The question is at which thickness of a film with (100) faces the ionisation energy of GeO2 (rutile) reaches 10.12 eV, within 0.01 eV. It is answered by calculations with PBE0@PBE in GPAW 26.7.0. The structures used here are those obtained earlier by relaxation with r2SCAN. At settings other than 4.4, 6.6, 8.9 and 11.1 Å, no runs could be done.

The search begins at 6.6 Å, where the result is 10.20 eV. This value is too high. Since a single run does not indicate in which direction to proceed, a second run is made at 8.9 Å. It gives 10.19 eV. The last step went in the right direction but not far enough. The next run is at 11.1 Å, further along, and gives 10.12 eV. This lies within the tolerance, and the search ends after three runs.

The runs described above are listed below in the order in which they were carried out.

| thickness (Å) | ionisation energy (eV) |
|---|---|
| 6.6 | 10.20 |
| 8.9 | 10.19 |
| 11.1 | 10.12 |